# Finding the strain along [100] under uniaxial stress that gives Si3Ge3Sn2 (Cm) a chosen transverse strain

Here the strain along [100] under uniaxial stress serves as the setting to be tuned. The goal is a transverse strain of -0.571 % for Si3Ge3Sn2 (Cm), within 0.060 %, as calculated with GFN1-xTB in tblite. Runs could be carried out at -2, -1, +1 and +2 % and at no other setting.

The initial setting is +1 %. It gives -0.273 %. The value obtained so far was too high. It is known that a crystal that is stretched in one direction usually shrinks across it. The next run therefore used +2 %, on the side this points to. It gave -0.547 %. The result meets the target of -0.571 % within the tolerance. No further run is needed, and the search ends after two runs.